Determination of the biaxial strain in the (001) plane that gives ZrRu (CsCl type) a specified mean nearest-neighbour distance

The search concerns ZrRu (CsCl type) and asks which biaxial strain in the (001) plane brings its mean nearest-neighbour distance to 2.827 Å, within 0.003 Å. The answer is obtained from PBEsol calculations in Quantum ESPRESSO 7.5. Calculations are available only at -2.4, -1.2, 0, +1.2 and +2.4 %.

Starting at 0 %, the calculation gives 2.798 Å. Because stretching a crystal usually moves its atoms apart, a value that is too low points to +1.2 % as the next setting. This run gives 2.813 Å.

The last two results, joined by a straight line, point to about +2.3 %. The nearest available setting is used, at +2.4 %, and gives 2.829 Å. With this result inside the tolerance, the search is complete after three runs.